We now ask at which biaxial strain in the (0001) plane the volume per atom of AlGa3O6 (R3) reaches 9.76 Å³, to within 0.02 Å³, and we answer this with calculations using r2SCAN in VASP. Here the choice is limited: a run can be performed at 0, +1, +2 and +3 %, and at no other setting.

The search opens with a run at +2 %, which gives 9.64 Å³. So far the result is too low. Physics tells us that stretching a crystal usually gives it more volume, and following that hint we move to +3 %, where the value comes out at 9.77 Å³. The result therefore lies close enough to the target of 9.76 Å³, and we stop after two runs.